For PtSe2 (CdI2 type), we looked for the strain along [1-100] under uniaxial stress at which the volume per atom was 20.087 Å³, give or take 0.005 Å³. We ran LDA in SIESTA 5.4.2 at one setting after another. We restricted ourselves to -2.4, -1.2, 0, +1.2 and +2.4 %, because no calculations could be carried out at any other setting.

As a starting point we chose 0 %. The result was 20.032 Å³. At this point the value was too low. We knew that stretching a crystal usually gives it more volume, so we chose +1.2 % as the next setting, on the side that this pointed to. It gave 20.061 Å³.

A straight line through the last two runs reached the target at about +2.3 %. The nearest setting available was +2.4 %, which gave 20.088 Å³. The value lay within the tolerance, and the search was complete after three runs.